So for Mg6ZnS7 (R-3m), we're looking for the strain along [0001] under uniaxial stress where the volume per atom comes out at 17.55 Å³, within 0.02 Å³. The runs are MACE-MPA-0, done in MACE. We can't pick any setting we like. We can run at -1.5, -0.75, 0, +0.75 and +1.5 %, and only there.

Start with -1.5 %. It comes out at 17.43 Å³. Our value is too low. Because stretching a crystal usually gives it more volume, the next step is -0.75 %. It gives 17.50 Å³.

The straight line through the last two results reaches the target near -0.21 %. So next is 0 %, the closest we have. That gives 17.58 Å³. No setting hits the target. 17.55 Å³ falls between the results of -0.75 % and 0 %, which are neighbours. Both miss the tolerance. 0 % comes closest, at 17.58 Å³. Drawing a line between them, we would hit the target near -0.28 %.